Goal: an elastic constant C33 of 59.58 GPa, to within 6.00 GPa. The candidates are 11 crystals of three elements. MACE-MPA-0 calculations in MACE are run for one at a time. Each candidate has a known volume per atom. These values come from earlier calculations and are listed below.

| candidate | volume per atom (Å³) |
|---|---|
| ScAgSi (P-62m) | 17.954 |
| CuSnAs2 (I-42d) | 24.821 |
| Al2CoCu3 (P4mm) | 12.260 |
| InCuAg (P3m1) | 17.628 |
| InTlTe2 (I4/mcm) | 35.032 |
| HfWTe8 (P422) | 30.069 |
| Cu3BiTe4 (I-42m) | 29.491 |
| Gd2AsO2 (I4/mmm) | 18.939 |
| CrFeNi2 (P4mm) | 11.276 |
| AuRhSn2 (P-3m1) | 21.268 |
| KFe2Sb2 (I4/mmm) | 22.833 |

Among crystals of three elements, a larger volume per atom mostly goes with a lower elastic constant C33. Earlier results show this. We use it to pick the next candidate.

For ScAgSi, the first candidate, the calculation gives 160.02 GPa. That is too high. So a crystal with a larger volume per atom comes next: HfWTe8, whose volume per atom is 30.069 Å³. It gives 81.77 GPa. A straight line through the last two results puts the target at a volume per atom of about 33.505 Å³. Of those left, InTlTe2 comes nearest, at 35.032 Å³. It gives 56.68 GPa. The result matches 59.58 GPa within the tolerance. The search among the crystals stops here.